This memo tracks a search on TaNbMo2S8 (P-6m2). The pressure is varied until the mean nearest-neighbour distance is 2.4259 Å within 0.0007 Å. All runs use r2SCAN+D3(BJ) in VASP. The run grid is fixed at 0, 1, 2 and 4 GPa. Points between these settings cannot be run.

Run 1 at 0 GPa gives 2.4341 Å.

The value so far is too high. Since pressure usually brings the atoms closer together, the next setting is 2 GPa. It gives 2.4263 Å. The target was 2.4259 Å. This result is within the tolerance, so the search stops.